Here is how I searched 13 crystals of three elements for a volume per atom of 9.12 Å³, to within 0.50 Å³. Each candidate was calculated separately with r2SCAN in VASP. Here are the candidates with their mean atomic mass, which I had beforehand:

\begin{tabular}{lr}
\hline
candidate & mean atomic mass (u) \\
\hline
Pb2OF2 (P4\_2/nmc) & 93.7 \\
BaHfN2 (R3m) & 86.0 \\
YAuSn (P6\_3mc) & 134.9 \\
Gd2BiN (P4/nmm) & 134.4 \\
ZrHf5N2 (C2) & 126.5 \\
ScBiO3 (R3m) & 60.4 \\
Zr3W3C5 (Cm) & 80.5 \\
Cr2GeC (P6\_3/mmc) & 47.2 \\
Nb3Al3C4 (P3m1) & 40.8 \\
Cu2GeO4 (I-42m) & 37.7 \\
Zr4CuAg (C2/m) & 89.4 \\
CoNiSi (P6\_3/mmc) & 48.6 \\
Ti3CrN4 (Pm-3m) & 31.5 \\
\hline
\end{tabular}

From what we already know about crystals of three elements, a larger volume per atom usually comes with a higher mean atomic mass. That guided the next pick.

I started with Zr3W3C5, whose volume per atom came out at 12.55 Å³. Too high. Next I took ScBiO3, whose mean atomic mass is lower (60.4 u), and got 14.76 Å³. ScBiO3 moved the result away from the target despite its mean atomic mass, which shows that mean atomic mass isn't the whole story. The search went on from there. Since the result is too high, Ti3CrN4 is chosen next for its lower mean atomic mass of 31.5 u. The result is 9.41 Å³. So this is the crystal I was looking for, and I stopped after three runs.